Screening crystals that contain hafnium for a specified formation energy

The task is to find, among 15 crystals that contain hafnium, a crystal with a formation energy of -1.93 eV/atom within 0.10 eV/atom. We use PBEsol in GPAW and treat the candidates one by one. Earlier calculations give the volume per atom of each candidate, as the following table lists.

| candidate | volume per atom (Å³) |
|---|---|
| Sr4ZrHf2TiO12 (P4/m) | 13.16 |
| HfV3Si8 (Amm2) | 13.64 |
| ZrHfN2 (Pmmn) | 11.59 |
| Hf4Ta5NbSi6 (P3) | 16.69 |
| Hf2SiGeTe8 (Pmmm) | 30.13 |
| Hf3Rh3Si2Ge (P-6) | 15.67 |
| HfCoPdSi2 (I-4m2) | 14.24 |
| Zr2HfTiSi4 (Pm) | 16.52 |
| ZrHf4TiN4 (Pm) | 13.34 |
| Hf2Ga6C (Fm-3m) | 16.12 |
| Hf2NbMoO8 (Amm2) | 10.38 |
| HfMoN2 (Pnnm) | 10.75 |
| ZrHfMo4 (F-43m) | 17.66 |
| HfTi2NiSi4 (P4/mmm) | 14.08 |
| HfTiO4 (I4_1md) | 11.47 |

For crystals that contain hafnium, previous results indicate that volume per atom and formation energy mostly rise together, so that a larger volume per atom points to a higher formation energy. This serves as a guide in the search. We begin with ZrHf4TiN4, which gives -1.57 eV/atom. Too high a value calls for a smaller volume per atom. With 11.59 Å³, ZrHfN2 fits, and its calculation yields -1.89 eV/atom. This crystal matches the target -1.93 eV/atom and ends the search after two runs.